We want the biaxial strain in the (111) plane at which the mean nearest-neighbour distance of MgO (rock salt) comes to 2.1563 Å, give or take 0.0030 Å, and we are finding it with PBEsol in Quantum ESPRESSO. The available settings are 0, +1.5, +3 and +4.5 %, and nothing in between can be run.

The first run, at 0 %, gives 2.1054 Å.

So far the result is too low. Since stretching a crystal usually moves its atoms apart, we moved to +1.5 % next, and that gave 2.1228 Å.

Drawing a straight line through the last two results puts the target near +4.4 %. We ran the closest available setting, +4.5 %, and got 2.1580 Å.

This meets the target of 2.1563 Å within the tolerance, and the search is finished.